Among 12 crystals of four elements, we seek one whose volume per atom is 11.22 Å³ within 0.30 Å³, calculating candidates one by one with PBE+U in VASP 6.6.1.

Known values of mean atomic mass for the candidates are as follows.

```
candidate,mean atomic mass (u)
Nb2FeCo2O8 (C2/c),37.5
Na2Fe2Bi2O7 (P-3m1),52.9
Ba3LiVO6 (R-3c),51.4
SrCoC2O6 (C2/m),26.7
NaCrAgF6 (P321),33.0
Na2Y2Mn3O10 (I4/mmm),32.3
LiCoMo2O8 (C2/c),32.1
RbCrTl2F6 (Fm-3m),66.0
PrEuCuS3 (Pnma),75.4
Li2Mn3SnO8 (Cc),30.4
SrInCo4O7 (Cmc2_1),42.3
NbFeNi2O6 (R3),36.2
```

Among crystals of four elements, a higher mean atomic mass mostly goes with a larger volume per atom, according to earlier results. The search uses this trend to pick the next candidate. Calculation starts with Li2Mn3SnO8, whose volume per atom comes out at 10.79 Å³. The next candidate, LiCoMo2O8, has a higher mean atomic mass of 32.1 u, chosen because the last result was too low. Its result is 11.06 Å³. This crystal is the one sought, which ends the search after two runs.